Runs with PBE in Quantum ESPRESSO are used to find the strain along [100] under uniaxial stress at which BaZr2PbO6 (Pmm2) reaches a volume per atom of 14.97 Å³. A deviation of up to 0.01 Å³ is accepted. Runs are possible only at -3.6, -2.4, -1.2 and 0 %.

First run: at -3.6 %, the value is 14.94 Å³. So far the result is too low. Since stretching a crystal usually gives it more volume, the next run uses -2.4 %. The result is 14.96 Å³. This falls within the tolerance of the target value, 14.97 Å³. The search ends after two runs.